Among 13 crystals that contain magnesium, which one has a volume per atom of 25.92 Å³, within 0.90 Å³? I find out with r2SCAN calculations in the unnamed plane-wave code, one crystal at a time. The following table gives the known mean atomic mass of every candidate.

| candidate | structure | mean atomic mass (u) |
|---|---|---|
| Mg3BiSb | P3m1 | 80.7 |
| Mg2SnPbS4 | Cmmm | 62.8 |
| Mg2CdHg2Te5 | C222 | 120.0 |
| MgHg3O4 | P3m1 | 86.3 |
| SrCaMg2O8 | P-1 | 25.4 |
| MgPd3 | Cu3Au type | 85.9 |
| Mg2Cd3Se5 | I-4m2 | 78.1 |
| MgSiP2 | I-42d | 28.6 |
| MgHgS2 | Cm | 72.3 |
| MgMnW2O8 | P-1 | 47.9 |
| MgGa2Te4 | I-4 | 96.3 |
| MgZnSiGeP4 | I-4 | 39.3 |
| Mg3CdSiSnO8 | R3m | 32.9 |

For crystals that contain magnesium, a higher mean atomic mass has mostly gone with a larger volume per atom in earlier results, and this guides my choice.

Starting with Mg3CdSiSnO8, I find 11.06 Å³. Too low. The next candidate should have a higher mean atomic mass, so I pick MgHg3O4 (86.3 u), which gives 15.87 Å³. I need a higher value, so I go to a crystal with a higher mean atomic mass. For Mg2CdHg2Te5, with 120.0 u, I get 34.74 Å³. The last two results, joined by a straight line, point to a mean atomic mass of about 104.2 u. I pick MgGa2Te4, the nearest remaining candidate with 96.3 u, which gives 32.67 Å³. After four runs, I have not found the crystal I am looking for. The results so far and the rule that guided the search put its mean atomic mass between 86.3 u and 96.3 u, but none of the candidates I have not yet tried falls in that range. The closest result was for MgGa2Te4, at 32.67 Å³.